## Search among films that contain indium for a given surface energy

Among 11 films that contain indium, one is sought whose surface energy lies within 0.06 J/m² of 1.23 J/m². Each candidate is calculated in turn with MACE-MPA-0 in MACE 0.3.16. The candidates and their mean nearest-neighbour distance, as obtained in earlier calculations, are set out below.

```
candidate        crystal structure   film  mean nearest-neighbour distance (Å)
In5P3N2(11-20)                 R3m  7.8 Å                                 2.29
GaIn2Te3(100)                 Immm  4.3 Å                                 2.90
In3AsPN(11-20)                P3m1  6.1 Å                                 2.35
InCuO2(10-10)                 R-3m  4.8 Å                                 1.91
Sc3In2N5(100)                 C2/m  9.2 Å                                 2.17
GaInN2(010)                 Pmc2_1  5.9 Å                                 1.98
InBSb2(11-20)                 P3m1  4.0 Å                                 2.38
AlInP2(11-20)                  R3m  4.0 Å                                 2.37
Ga2InSb2As(100)              I-4m2  5.5 Å                                 2.82
La2InNi2(100)               P4/mbm  3.8 Å                                 2.56
AlGaIn4N6(010)                  Cm  5.1 Å                                 2.01
```

The choice is guided by earlier results for films that contain indium: in most of them, a larger mean nearest-neighbour distance is accompanied by a lower surface energy.

First to be calculated is In3AsPN(11-20), with 0.45 J/m². Below target. Next: InCuO2(10-10), smaller mean nearest-neighbour distance (1.91 Å). Result: 1.22 J/m². The result matches the target of 1.23 J/m², so this crystal is the one looked for, found after two runs.